Minimum direct gap of Al2GaN3 (C222) as a function of biaxial strain in the (100) plane

The task is to find the biaxial strain in the (100) plane at which Al2GaN3 (C222) has a minimum direct gap of 3.344 eV, within 0.020 eV. The runs use LDA in CP2K. The geometries come from an earlier relaxation with r2SCAN. The set of possible settings is fixed. It consists of 0, +1, +2 and +3 %.

First run: +1 %, giving 3.197 eV. A second run is needed to find the direction, since the value is too low. At 0 % it gives 3.334 eV. That meets the tolerance, and the search stops after two runs.